Among 10 films with (110) faces, one with an electron affinity of 1.9 eV, within 0.1 eV, was searched for by calculating candidates one by one with r2SCAN in GPAW.

For each candidate, the table below lists the mean nearest-neighbour distance from earlier calculations.

| candidate | crystal structure | film | mean nearest-neighbour distance (Å) |
|---|---|---|---|
| SrCaPCl(110) | P4/mmm | 12.1 Å | 2.88 |
| NaBr(110) | rock salt | 10.5 Å | 2.91 |
| CdGeP2(110) | I-42d | 6.1 Å | 2.34 |
| RbBr(110) | rock salt | 14.9 Å | 3.40 |
| AlSb(110) | zinc blende | 8.8 Å | 2.65 |
| GaP(110) | zinc blende | 5.8 Å | 2.35 |
| GaAs(110) | zinc blende | 22.0 Å | 2.45 |
| BN(110) | zinc blende | 7.7 Å | 1.51 |
| AlN(110) | zinc blende | 7.7 Å | 1.84 |
| AlAs(110) | zinc blende | 12.1 Å | 2.44 |

Guided by earlier results for films with (110) faces, candidates were chosen on the basis that a larger mean nearest-neighbour distance mostly goes with a smaller electron affinity among them.

Starting with AlAs(110), we obtain an electron affinity of 4.2 eV. With the value above the target, we turned to RbBr(110), whose mean nearest-neighbour distance is larger at 3.40 Å, giving 1.3 eV. With the value below the target, we turned to NaBr(110), whose mean nearest-neighbour distance is smaller at 2.91 Å, giving 1.8 eV. The search among crystals stopped here, with the sought crystal identified after three runs.